We ask which of 9 crystals that contain oxygen has a density of 4.3 g/cm³, within 0.2 g/cm³. The density is calculated with PBE in ABINIT, one candidate at a time. The following table gives the mean atomic mass, already available for all candidates.

| candidate | structure | mean atomic mass (u) |
|---|---|---|
| ScTiTaO6 | P4_2nm | 41 |
| BaSn2PbO6 | P4/mmm | 68 |
| FeH4Cl2O2 | C2/m | 18 |
| SrSnB2O6 | R-3 | 32 |
| SrTi2PbO6 | I-42m | 49 |
| Ti2SnO6 | C222 | 34 |
| NaH6SeO6F | R3 | 15 |
| K3AuO | Pm-3m | 66 |
| TiO2 | rutile | 27 |

Earlier results give a useful pointer here: among crystals that contain oxygen, those with a higher mean atomic mass tend, in most cases, to have a higher density as well.

A first calculation on ScTiTaO6 yields 5.9 g/cm³. This is too high, so a crystal with a lower mean atomic mass is chosen next: TiO2, with a mean atomic mass of 27 u. It gives 4.2 g/cm³. Since this result falls within the tolerance, this is the crystal that was sought, found after two runs.